At which biaxial strain in the (100) plane does the mean nearest-neighbour distance of BeCl2 (Ibam) come to 2.018 Å, within 0.001 Å? We answer this with calculations using r2SCAN+D3(BJ) in the unnamed code. Calculations were possible only at -2, -1, 0, +1 and +2 %.

We start at 0 %, which gives 2.025 Å. The value so far is too high. Since stretching a crystal usually moves its atoms apart, the next setting should lie on the side that corrects this, so we try -2 %, which gives 2.017 Å. With this result inside the tolerance, we can stop the search. Interpolation between the runs puts the point of exactly 2.018 Å at about -1.75 %.